The goal is the share of Se replaced by S at which ZrHf3Te4Se4 (Cm) has a lattice parameter b of 3.7766 Å, to within 0.0030 Å. Each run uses PBE+D3(BJ) in VASP. Calculations can be done for 0, 25, 50, 75 and 100 % and for no other setting.

Start at 0 %. This gives 3.7891 Å.

The result is too high, and the first run sat at the edge of the range. So only one direction is left. Running 25 % gives 3.7782 Å. This is within the tolerance. The search ends.